Target: a volume per atom of 8.19 Å³ (tolerance 0.30 Å³) for NaH (rock salt), adjusted through the share of Na replaced by Li. Method: r2SCAN, the unnamed code. The computed settings are restricted to 0, 25, 50, 75 and 100 %.

Starting at 25 %, the calculation gives 12.55 Å³. Too high. With only one run, the direction is unknown, so 0 % was tried next. The result is 13.78 Å³.

The value departed further from the target. The next run was therefore made at 50 %, on the other side, and yields 11.22 Å³. The value approached the target but did not reach it. The next run, at 100 %, yields 8.04 Å³. This meets the target within the tolerance, so the search terminates.